For BP (zinc blende), the strain along [111] under uniaxial stress is adjusted until the volume per atom comes to 11.847 Å³, within 0.020 Å³. The volume per atom is calculated with GFN1-xTB in tblite. Runs are available only at -1.5, 0, +1.5 and +3 %.

The first setting is 0 %. It gives 11.968 Å³. So far the result is too high. Because stretching a crystal usually gives it more volume, the search moved to -1.5 %. That run gave 11.838 Å³. This value lies close enough to the target of 11.847 Å³. The search is complete. The runs, interpolated, reach exactly 11.847 Å³ at about -1.40 %.